To find the thickness of a film with (11-20) faces at which ZnBeO2 (P3m1) attains a band gap of 2.558 eV, within 0.010 eV, we performed a series of PW91 calculations with SIESTA. Prior to these calculations, the crystal structures were relaxed with PBE. Since runs are possible only at 4.5, 5.9, 7.4 and 8.9 Å, the answer is restricted to these values.

At 7.4 Å, the initial run gives 2.624 eV. This value is too high, and since a single run does not show in which direction to proceed, a second calculation was performed at 8.9 Å, giving 2.556 eV. This value lies within the tolerance, so the search was complete after two runs.